Selecting from crystals that contain arsenic by target effective electron mass

Calculations with r2SCAN in GPAW 26.7.0 are run on one candidate at a time to find which of 12 crystals that contain arsenic has an effective electron mass of 0.042 mₑ, within 0.010 mₑ. Before the calculations, the structures were relaxed using PBE. The table sets out the minimum direct gap of every candidate, as known from earlier calculations.

```
candidate,minimum direct gap (eV)
AlGaInAs3 (P3m1),0.44
AlGa7As8 (Cm),0.76
Al4AsP3 (P-43m),1.64
Al2GaSb2As (P3m1),0.47
Ga3In3AsP5 (P3m1),0.48
AlGa2As2P (P3m1),1.24
LiGaAsI (R3m),1.06
GaCuAsCl (I2_12_12_1),0.64
Al8Sb3As5 (Cm),1.13
Al2Ga2Sb3As (Cm),0.63
Al3As2P (P3m1),2.57
Al3Sb2As (P3m1),0.76
```

Earlier results for crystals that contain arsenic show that those with a larger minimum direct gap mostly have a larger effective electron mass, which guides the choice. The search starts with Al3Sb2As, which gives 0.123 mₑ. As the value is above the target, AlGaInAs3 is chosen next for its smaller minimum direct gap of 0.44 eV. It yields 0.045 mₑ. The result is close enough to the target, and the search among crystals stops here.